The aim is to find the pressure that brings the change in volume per atom of Li4NbO4 (I4/m) to -5.977 % within 0.700 %, using PBEsol calculations performed in SIESTA. The available runs are restricted to the settings 4, 8, 12 and 16 GPa.

The search starts at 16 GPa, where the result is -13.860 %. Because the initial run was made at the extreme setting and its value was too low, the search could continue in one direction only. At 12 GPa the value is -11.211 %. From the last two runs, a linear estimate puts the target at approximately 4.1 GPa. The next run is therefore at 4 GPa, the nearest setting available, and gives -4.526 %. With the target between the values obtained at 4 GPa and 12 GPa, the next run is placed at 8 GPa. The result is -8.205 %. No setting meets the tolerance. The target of -5.977 % lies between the results for the neighbouring settings 4 GPa and 8 GPa, but neither is close enough. The nearer of the two is 4 GPa, with -4.526 %. Linear interpolation between the two results reaches the target at about 5.6 GPa.

The runs described above are listed below in the order in which they were performed.

\begin{tabular}{lr}
\hline
pressure (GPa) & change in volume (\%) \\
\hline
16 & -13.860 \\
12 & -11.211 \\
4 & -4.526 \\
8 & -8.205 \\
\hline
\end{tabular}